The question addressed here is the biaxial strain in the (111) plane needed for the density of BP (zinc blende) to reach 3.148 g/cm³ within 0.010 g/cm³. It is answered by r2SCAN+D3(BJ) calculations run in GPAW. Calculations are available only at -3.6, -2.4, -1.2 and 0 %.

A first calculation at 0 % yields 3.007 g/cm³. It is known that stretching a crystal usually lowers its density. Given a result that is too low, the search continued with -1.2 %, which gave 3.074 g/cm³.

A straight line through the previous two results crosses the target at about -2.5 %. Taking the nearest available setting, -2.4 %, yields 3.143 g/cm³. The value falls within the tolerance, which ends the search after three runs.